Target: maximum zone-centre phonon frequency without LO shift equal to 449 cm⁻¹ within 10 cm⁻¹, among 11 crystals of space group Pm-3m that contain nitrogen. Method MACE-MPA-0, code MACE 0.3.16, one candidate per run. Known volumes per atom from earlier calculations, per candidate:

| candidate | volume per atom (Å³) |
|---|---|
| Lu3GaN4 | 12.6 |
| ScSn3N4 | 14.0 |
| La3AlN | 25.9 |
| ZrIn3N4 | 13.1 |
| Co3InN | 11.3 |
| La3YN | 28.6 |
| Hf3CrN4 | 11.1 |
| Zr3HfN4 | 12.1 |
| Hf3InN4 | 11.9 |
| HfIn3N4 | 12.9 |
| Sc3TlN | 18.1 |

The choice is guided by earlier results for crystals of space group Pm-3m that contain nitrogen, where a larger volume per atom mostly came with a lower maximum zone-centre phonon frequency without LO shift. La3YN first: 142 cm⁻¹. Too low, so next a crystal with a smaller volume per atom: Hf3InN4 (11.9 Å³), which gives 390 cm⁻¹. Below target, so the next candidate has a smaller volume per atom: Hf3CrN4 at 11.1 Å³. It gives 446 cm⁻¹. This crystal meets the target within the tolerance. Total: three runs.